I wanted to find which of 16 films that contain titanium has a density of states near the Fermi level of 0.75 states/eV per atom, within 0.06 states/eV per atom, calculating the density of states near the Fermi level for one candidate at a time with PBEsol in VASP.

I start from the mean nearest-neighbour distance of the candidates, which earlier calculations have already determined. The values are listed below.

```
candidate        crystal structure                    film  mean nearest-neighbour distance (Å)
Hf2Ti3N5(001)                 Immm                  22.9 Å                               2.1229
TiAg(100)                   P4/nmm                   4.3 Å                               2.6807
TiWO4(010)                    Cmmm                   3.4 Å                               1.9264
TiAl2(001)                I4_1/amd                  18.1 Å                               2.7134
Hf2TiC3(001)                  Immm                   9.6 Å                               2.1585
ZrTi2(11-20)                 P-6m2                   7.0 Å                               2.7281
TiWN2(10-10)                 P-3m1                   9.8 Å                               2.0373
HfTiSiGe(010)               P2_1/m                   7.4 Å                               2.5310
ZrTiSi2(010)                P2_1/m                   7.4 Å                               2.4934
HfTiAg(100)                   I4mm                   7.7 Å                               2.7926
Hf2TiTaSi4(100)                  –  7 Å, Ta at the surface                               2.4838
Ti3In(0001)               P6_3/mmc                   7.1 Å                               2.8473
TiAl5AgW2(010)                Fmm2                  20.2 Å                               2.6189
TiTaCN(11-20)                  R3m                   6.1 Å                               2.0501
Ti2TaW3(11-20)                P3m1                   6.7 Å                               2.6676
TiVO4(010)                    Cmmm                   9.8 Å                               1.8758
```

For films that contain titanium, earlier results show that a larger mean nearest-neighbour distance mostly goes with a higher density of states near the Fermi level, and I choose the next candidate on that basis.

Starting candidate: ZrTiSi2(010), result 0.59 states/eV per atom.

Since the value falls short of the target, I took HfTiSiGe(010), whose mean nearest-neighbour distance is larger at 2.5310 Å. The result was 0.65 states/eV per atom.

The result is below the target. Next came Ti2TaW3(11-20), with a larger mean nearest-neighbour distance of 2.6676 Å, which gave 1.25 states/eV per atom.

From a straight line through the last two results, the target lies at a mean nearest-neighbour distance of about 2.5538 Å. The run for TiAl5AgW2(010), the nearest remaining candidate at 2.6189 Å, gave 0.71 states/eV per atom.

This is the crystal the search was meant to find, and no further candidates need checking.